Using PET-OMat-S in UPET 0.3.1, we vary the biaxial strain in the (0001) plane for ZrMnO3 (R3c) until its mean nearest-neighbour distance comes to 2.081 Å, within 0.001 Å. Keep in mind that runs can be done only at -0.75, 0, +0.75 and +1.5 %.

We start at +1.5 % and obtain 2.087 Å. So far the result is too high, and stretching a crystal usually moves its atoms apart. That points to 0 % as the next setting. It gives 2.074 Å. A straight line through the last two runs reaches the target at about +0.81 %. The nearest available setting is +0.75 %, which gives 2.081 Å. That is close enough to the target of 2.081 Å, and the search stops.